**Selecting among films with (11-20) faces by electron affinity**

This section identifies which of 10 films with (11-20) faces reaches an electron affinity of 2.8 eV to within 0.1 eV. Each candidate is calculated in turn with PBE in VASP. Prior to these calculations, the structures were relaxed with PBEsol.

Earlier calculations give the band gap for every candidate, as listed in the following table.

```
candidate,crystal structure,film,band gap (eV)
LaOF(11-20),R-3m,8.0 Å,3.65
GaAlN2(11-20),–,"8 Å, Ga at the surface",2.16
Al2B3SbN6(11-20),–,"8 Å, Sb at the surface",2.56
SiGe3(11-20),P3m1,"7.9 Å, H-capped",1.43
LiGaS2(11-20),P3m1,15.2 Å,1.44
Li4PCl(11-20),R-3m,6.3 Å,1.24
ScZnAlO4(11-20),R3m,6.5 Å,2.62
AlInTeC(11-20),R3m,5.8 Å,0.38
Al2PN(11-20),R3m,10.3 Å,0.80
ZnTe(11-20),wurtzite,12.8 Å,1.89
```

Earlier results for films with (11-20) faces show that those with a larger band gap mostly have a smaller electron affinity. This guides the choice of candidates.

LiGaS2(11-20) is calculated first and gives an electron affinity of 4.3 eV. Being above the target, the result calls for a larger band gap. The next candidate, ScZnAlO4(11-20) at 2.62 eV, gives 2.7 eV. This crystal meets the target, and no further candidates are examined.